This page tracks a search through 12 films with (110) faces for an electron affinity of 2.437 eV within 0.100 eV, with each candidate calculated separately in GPAW 26.7.0 at the r2SCAN level. The table below collects the band gap for every candidate, taken from earlier calculations.

<table>
<tr><th>candidate</th><th>crystal structure</th><th>film</th><th>band gap (eV)</th></tr>
<tr><td>NbN(110)</td><td>I4_1md</td><td>6.1 Å</td><td>0.309</td></tr>
<tr><td>LaSO(110)</td><td>Cmce</td><td>10.7 Å</td><td>2.190</td></tr>
<tr><td>SiC(110)</td><td>zinc blende</td><td>9.2 Å, H-capped</td><td>2.434</td></tr>
<tr><td>Li2S(110)</td><td>antifluorite</td><td>6.0 Å</td><td>3.646</td></tr>
<tr><td>AlN(110)</td><td>zinc blende</td><td>9.3 Å</td><td>3.153</td></tr>
<tr><td>ZnCu2GeSe2S2(110)</td><td>Pmn2_1</td><td>10.0 Å</td><td>1.266</td></tr>
<tr><td>K2SiF6(110)</td><td>Fm-3m</td><td>5.7 Å</td><td>7.905</td></tr>
<tr><td>SiGe(110)</td><td>zinc blende</td><td>9.8 Å, H-capped</td><td>1.319</td></tr>
<tr><td>SiGe2Sn(110)</td><td>I-42d</td><td>6.3 Å, H-capped</td><td>1.621</td></tr>
<tr><td>SrMgSe2(110)</td><td>P4/mmm</td><td>14.8 Å</td><td>1.624</td></tr>
<tr><td>MgGeP2(110)</td><td>I-42d</td><td>6.1 Å</td><td>0.781</td></tr>
<tr><td>ZnSiP2(110)</td><td>I-42d</td><td>5.7 Å</td><td>0.496</td></tr>
</table>

The choice is guided by a pattern seen in earlier results for films with (110) faces: a larger band gap mostly comes with a smaller electron affinity. For MgGeP2(110), the first candidate, the calculation yields 4.676 eV. Because the result is too high, we choose Li2S(110) next, whose band gap of 3.646 eV is larger. Its value is 1.905 eV. From a straight line through the previous two points, the target should correspond to a band gap near 3.096 eV. AlN(110), with 3.153 eV, is the closest candidate left and comes out at 2.676 eV. The search ends here without a match. Going by the results so far and the rule that guided the search, the crystal we are after should have a band gap between 3.153 eV and 3.646 eV, but none of the candidates we have not yet tried falls in that range. The closest result came from AlN(110), at 2.676 eV.